**Crystals that contain platinum screened for a wanted formation energy**

Which of 13 crystals that contain platinum has a formation energy of −0.467 eV/atom, within 0.020 eV/atom? We calculated the formation energy with r2SCAN+SOC in the unnamed plane-wave code, one candidate at a time.

The table below lists the mean nearest-neighbour distance of each candidate from earlier calculations.

| candidate | mean nearest-neighbour distance (Å) |
|---|---|
| LiPt8 (I4/mmm) | 2.6995 |
| AgPt7 (Fm-3m) | 2.7946 |
| PtRh3 (I4/mmm) | 2.7108 |
| AuPt7 (Fm-3m) | 2.8007 |
| Pt3Ru2 (R-3m) | 2.6677 |
| HfAu7Pt (Imm2) | 2.8048 |
| Al5Pt (I4/mcm) | 2.5985 |
| Nb3AgPtW3 (Pmmm) | 2.7751 |
| LiPt7 (Fm-3m) | 2.7559 |
| Pt3Ge (I4/mcm) | 2.5638 |
| Ti2AlPt (P3m1) | 2.6981 |
| AlPt3 (I4/mcm) | 2.6142 |
| PtGeTeSe (P4/mmm) | 2.7622 |

The choice of candidates followed a trend from earlier results for crystals that contain platinum. In these, the mean nearest-neighbour distance and the formation energy mostly rise together.

The first calculation, for AlPt3, gives −0.697 eV/atom. The result falls short of the target. Ti2AlPt, with its larger mean nearest-neighbour distance of 2.6981 Å, gives −0.463 eV/atom. The result is within the tolerance, so the search ends with this crystal after two runs.